**Finding the right biaxial strain in the (001) plane for a chosen mean nearest-neighbour distance in TiMoP (Pmn2_1)**

We look for the biaxial strain in the (001) plane that gives TiMoP (Pmn2_1) a mean nearest-neighbour distance of 2.4444 Å, within 0.0010 Å. Each run is a PBEsol calculation in Quantum ESPRESSO. Runs were possible at a fixed set of settings only. These were -1.2, 0, +1.2 and +2.4 %.

We start at 0 %. The result is 2.4353 Å.
The search tries +2.4 % next and gets 2.4496 Å. The reason for this choice is simple. The value was too low, and stretching a crystal usually moves its atoms apart.
A linear estimate puts the target at roughly +1.5 %. We try +1.2 %, the nearest setting, and get 2.4449 Å.
The target is reached, and the search ends after three runs.

The table below lists every run described above, in the order they were made.

\begin{tabular}{lr}
\hline
strain (\%) & mean nearest-neighbour distance (Å) \\
\hline
0 & 2.4353 \\
2.4 & 2.4496 \\
1.2 & 2.4449 \\
\hline
\end{tabular}